At which thickness of a film with (110) faces does the surface energy of RuSi (CsCl type) reach 1.771 J/m², within 0.010 J/m²? Calculations with r2SCAN in the unnamed code answer the question. Calculations are available only at 4.1, 6.2, 8.2 and 10.3 Å.

The first run, at 8.2 Å, gives 1.727 J/m². This is below the target. One run does not show which way to go, so a second run is made at 10.3 Å. It gives 1.700 J/m².

Going the other way, the next run is at 6.2 Å, which gives 1.772 J/m². This meets the target of 1.771 J/m² within the tolerance, which ends the search.